### The lattice parameter c of crystals of space group P4_2nm that contain fluorine and the search for a target value

Among 11 crystals of space group P4_2nm that contain fluorine, the aim was to find one with a lattice parameter c of 9.491 Å, within 0.030 Å. Each candidate was calculated separately with PBE+U in VASP 6.6.1.

For all candidates, the mean atomic mass was already available, as shown in the table.

```
candidate  mean atomic mass (u)
NaCrCoF6                     28
VFeAgF6                      37
NaCoPtF6                     43
MnAgRhF6                     42
NaFeCoF6                     28
NaFePdF6                     33
LiMnCuF6                     27
MnCuF6                       29
NaCrPdF6                     33
NaMnPdF6                     33
LiMnCrF6                     25
```

Earlier results showed a trend for crystals of space group P4_2nm that contain fluorine: those with a higher mean atomic mass mostly had a larger lattice parameter c. This guided which candidate was tried.

1. The search began with NaCrCoF6. Its lattice parameter c came out as 9.594 Å.
2. To bring the value down, a candidate with a lower mean atomic mass was needed. The choice was LiMnCuF6, at 27 u, and its result was 9.556 Å.
3. The value was too high. The next candidate therefore had a lower mean atomic mass: LiMnCrF6, with 25 u, which gave 9.454 Å.

The search was stopped because no untried candidate had a mean atomic mass between 25 u and 27 u, which was the range where the results and the search rule placed the wanted crystal. The nearest value found was 9.454 Å, for LiMnCrF6.